## Picking out a crystal with the right longitudinal speed of sound from crystals of space group F-43m

Which of these 14 crystals of space group F-43m has a longitudinal speed of sound of 7.8 km/s, to within 0.1 km/s? To find out, we calculate the longitudinal speed of sound for one candidate at a time, using PET-OMat-S in UPET 0.3.1. Earlier calculations give us the volume per atom of every candidate. These values are collected in the following table.

<table>
<tr><th>candidate</th><th>volume per atom (Å³)</th></tr>
<tr><td>TiTaIrMo</td><td>15.89</td></tr>
<tr><td>ZrHfCo4</td><td>13.57</td></tr>
<tr><td>MgCr4CoO8</td><td>10.91</td></tr>
<tr><td>Nb4FeS8</td><td>19.58</td></tr>
<tr><td>BeMoO4</td><td>20.00</td></tr>
<tr><td>Cr4CdCoO8</td><td>11.49</td></tr>
<tr><td>MgZrTlAg</td><td>21.18</td></tr>
<tr><td>Hf5SiN8</td><td>12.50</td></tr>
<tr><td>MoTeS</td><td>22.67</td></tr>
<tr><td>TiNi4Mo</td><td>12.38</td></tr>
<tr><td>TiMnRhGe</td><td>13.39</td></tr>
<tr><td>Li2AlGaGe2</td><td>18.25</td></tr>
<tr><td>HfNi4Sn</td><td>13.66</td></tr>
<tr><td>SrCaTaAlO6</td><td>11.88</td></tr>
</table>

Let us use what is already known about crystals of space group F-43m. For these crystals, earlier results show that a larger volume per atom mostly comes with a lower longitudinal speed of sound, and this helps us decide which candidate to try. We begin the search with MoTeS. The result is 3.8 km/s. Since the value is too low, a crystal with a smaller volume per atom is chosen next. This is Cr4CdCoO8, with 11.49 Å³, and it gives 6.9 km/s. Too low. So the next pick has a smaller volume per atom. MgCr4CoO8, with 10.91 Å³, gives 7.8 km/s. That is within the tolerance, which means we have found the crystal we wanted.